This section seeks the biaxial strain in the (001) plane for which CoPdSbAs (Pmm2) attains an in-plane stress of −4.1 GPa, allowing a deviation of 0.4 GPa. The in-plane stress is calculated with PBEsol using VASP. Runs were possible at -2.4, -1.2, +1.2 and +2.4 % only, and the discussion below is confined to these settings.

The search begins at −1.2 %, where the result is −2.0 GPa.

At −2.4 %, the calculation gives −4.2 GPa. This setting was selected because the preceding value was too high and because more stretching needs more tensile stress.

This lies within the tolerance, and the search therefore ends after two runs.

Interpolation between the calculated points indicates that exactly −4.1 GPa would correspond to a setting of about −2.35 %.